At what strain along [11-20] under uniaxial stress does the density of Ge (P6_3/mmc) come to 5.246 g/cm³, give or take 0.007 g/cm³? This search answers the question with Tersoff calculations run in LAMMPS. Runs are available at 0, +1, +2 and +3 % and at no other settings.

Starting at 0 %, we get a result of 5.330 g/cm³. The value obtained so far is too high. Since stretching a crystal usually lowers its density, the next run uses +1 %, which gives 5.297 g/cm³. A straight line through the last two runs reaches the target at about +2.5 %. The nearest available setting is +3 %, which gives 5.228 g/cm³. Between +1 % and +3 % the result crosses the target, so the next run is at +2 %. It gives 5.262 g/cm³. No setting reaches the target of 5.246 g/cm³. It lies between the results for the neighbouring settings +2 % and +3 %, but neither is within the tolerance. The closest is +2 %, with 5.262 g/cm³. A straight line between the two results would reach the target at about +2.5 %.